For CsMnI3 (P6_3/mmc), the biaxial strain in the (0001) plane is varied until the minimum direct gap is 1.862 eV within 0.005 eV. All runs use PBE in GPAW. The available settings are limited to -3.6, -2.4, -1.2 and 0 %.

A first run at 0 % yields 1.884 eV. Because the first run, at the end of the range, already came out too high, the search moves to the remaining side and continues with -1.2 %: 1.859 eV. The result is within the tolerance, and the search stops.